Target: a Fermi velocity of 3.759 ×10⁵ m/s for TiCu (P4/nmm), within 0.005 ×10⁵ m/s, reached by adjusting the strain along [110] under uniaxial stress. Each run is a revTPSS calculation in VASP. The geometries used here come from an earlier relaxation with r2SCAN. Calculations are possible at -1.5, -0.75, 0, +0.75 and +1.5 % and at no other setting.

A first run at 0 % gives 3.816 ×10⁵ m/s. The result exceeds the target. To learn the direction, a second run is made at +1.5 %. It gives 3.760 ×10⁵ m/s. This is within the tolerance of the target, and the search ends.